Which biaxial strain in the (110) plane gives AlSb (zinc blende) a strain normal to the plane of 2.172 %, within 0.200 %? We address this with PBEsol calculations in Quantum ESPRESSO. Calculations are available only at -3, -1.5, +1.5 and +3 %.

Our first run uses +1.5 % and returns -0.926 %. The current result is too low. It is known that a crystal that is stretched in a plane usually gets thinner across it. This points to -1.5 %, which yields 1.026 %. Fitting a straight line to the last two points gives roughly -3.3 %. The nearest setting we can use is -3 %. It returns 2.195 %. The target, 2.172 %, is thus met within the tolerance. In total the search took three runs.